This search looks for the strain along [1-100] under uniaxial stress at which MoTeSe (P-6m2) reaches a minimum direct gap of 1.062 eV, within 0.006 eV. I ran the calculations with HSE06 in VASP. Structural relaxation was done separately, with PBE+D3(BJ), before these runs. I can only run calculations at the following settings: 0, +0.75, +1.5 and +2.25 %.

I started at +1.5 % and obtained 0.988 eV. The value is below the target. To find the direction, I tried +2.25 %, which gave 0.949 eV. From a straight line through the last two runs I expected the target near +0.08 %. The run at 0 %, the nearest setting, gave 1.066 eV. The result lies within the tolerance of the target, so no further runs are needed.